Out of 12 crystals of space group Pm that contain germanium, we wanted the one whose bulk modulus is 132.14 GPa, give or take 6.00 GPa. Each candidate was calculated in turn with MACE-MPA-0, using MACE 0.3.16.

From earlier calculations, the volume per atom of each candidate is already known:

```
candidate     volume per atom (Å³)
Co2NiPdSi3Ge                 12.87
Ni4Pt4Si5Ge3                 14.35
Si2GeSnO8                     9.55
Ni3PtSi2Ge2                  13.71
GeSn6C                       28.79
NiPt7Si5Ge3                  15.45
NiPd2IrGe4                   15.67
NiRuSiGe                     13.69
CoIr5Si2Ge                   13.73
Ni7IrSi6Ge2                  12.81
Pd4Si3Ge                     15.10
Mn2Cu4SiGeS8                 19.08
```

For crystals of space group Pm that contain germanium, earlier results suggest a trend: the volume per atom and the bulk modulus tend to move in opposite directions, so those with a larger volume per atom mostly have a lower bulk modulus. This guides which one to pick. Starting with GeSn6C, the calculated bulk modulus is 39.87 GPa. Too low, so the next choice is a crystal whose volume per atom is smaller. That is Mn2Cu4SiGeS8, at 19.08 Å³, and it comes out at 71.77 GPa. Since the value falls short, the next candidate is Ni4Pt4Si5Ge3, whose volume per atom of 14.35 Å³ is smaller. The result is 153.76 GPa. Drawing a straight line through the last two points, the target should lie near a volume per atom of 15.60 Å³. The closest remaining candidate is NiPd2IrGe4 at 15.67 Å³, which gives 130.80 GPa. This is close enough to the target of 132.14 GPa, so the search ends here, after four runs.